At which strain along [110] under uniaxial stress does the density of Ni3Pt3Sn2 (P-4m2) equal 14.21 g/cm³, within 0.01 g/cm³? The question is answered by PET-MAD-S 1.6 calculations in UPET. The setting can take only the values -2.4, -1.6, -0.8 and 0 %, and no others are available for calculation.

The initial run is made at -1.6 % and gives 14.30 g/cm³. At this stage the result was too high. It is known that stretching a crystal usually lowers its density. Accordingly, the search moved to -0.8 %, where the calculated value was 14.26 g/cm³.

The straight line through the two most recent points crosses the target at about +0.20 %. A run at 0 %, the nearest available setting, gives 14.21 g/cm³. This satisfies the tolerance. In total the search comprised three runs.